### A search among sheets that contain indium for a chosen ionisation energy

In this section, 10 sheets that contain indium were searched for one with an ionisation energy of 5.24 eV to within 0.06 eV. The runs were made one after another with PBE+D3(BJ) in Quantum ESPRESSO 7.5.

The mean nearest-neighbour distance of each candidate was known from earlier calculations and is listed in the following table.

| candidate | form | mean nearest-neighbour distance (Å) |
|---|---|---|
| InCuTe2 | 3 layers | 2.7940 |
| InAgCl4 | single layer | 2.5643 |
| InSe | parallel, Se over Se | 2.6589 |
| InSb2S4Cl | 2 layers | 2.5519 |
| LiInI2Br2 | 2 layers | 2.7696 |
| InCuP2Se6 | 2 layers | 2.2797 |
| InClO | 2 layers | 2.2786 |
| InTe | parallel, Te over Te | 2.8222 |
| InS | 4 layers | 2.5311 |
| In2SeS | single layer | 2.5971 |

Previous results had indicated that, among sheets that contain indium, a larger mean nearest-neighbour distance usually meant a lower ionisation energy, and candidates were chosen with this in view.

1. Starting with InAgCl4, the calculation gave 6.56 eV.
2. The result exceeded the target, and a candidate with a larger mean nearest-neighbour distance was chosen, InTe at 2.8222 Å. This gave 5.20 eV.

With this, the crystal in question had been found, and the search concluded.